A search of crystals that contain silicon for a prescribed density

The question considered here is which of 9 crystals that contain silicon has a density of 9.32 g/cm³, within 0.30 g/cm³. The density is calculated for one candidate at a time with BLYP+D3(BJ) in VASP.

As a guide, the table below gives the mean atomic mass, which is known for every candidate:

```
candidate  structure  mean atomic mass (u)
SiO2          I4/mmm                 20.03
SiC         wurtzite                 20.05
HfSi2           Cmcm                 78.22
MgSi          P4/mmm                 26.20
SrAuSi3         I4mm                 73.77
SiC           P6_3mc                 20.05
WSi2          P6_222                 80.00
TaSi2         P6_422                 79.04
WSi2          I4/mmm                 80.00
```

Within crystals that contain silicon, earlier calculations show that a higher density mostly accompanies a higher mean atomic mass. Candidates are chosen with this in mind.

For MgSi, the first candidate, the calculation yields 2.67 g/cm³. Being too low, this result points to a crystal with a higher mean atomic mass. The choice falls on WSi2 (P6_222) (80.00 u), which yields 10.03 g/cm³. The last two results, joined by a straight line, suggest a mean atomic mass of about 74.81 u. Among the candidates not yet calculated, SrAuSi3 (73.77 u) is closest. It gives 6.40 g/cm³. On a linear estimate from the two most recent results, the target corresponds to a mean atomic mass near 78.78 u. The closest remaining candidate is TaSi2, at 79.04 u. Its result is 9.22 g/cm³. Its value lies within the tolerance, and this crystal is accordingly the one that was sought. The search required four runs.